We need the share of Al replaced by Ga that brings the lattice parameter c of Al2Ru (Fddd) to 8.7641 Å, within 0.0050 Å. Runs are made with r2SCAN in VASP 6.6.1. Runs are possible at 0, 25, 50, 75 and 100 % only.

Run 1 at 100 % gives 8.6835 Å. Run one was made at an extreme setting and came out too low. That leaves settings on one side only. 50 % is next, with a result of 8.7419 Å. A linear estimate puts the target near 31 %. The run at 25 %, the nearest available, gives 8.7623 Å. The target was 8.7641 Å. This result is within the tolerance, so the search stops.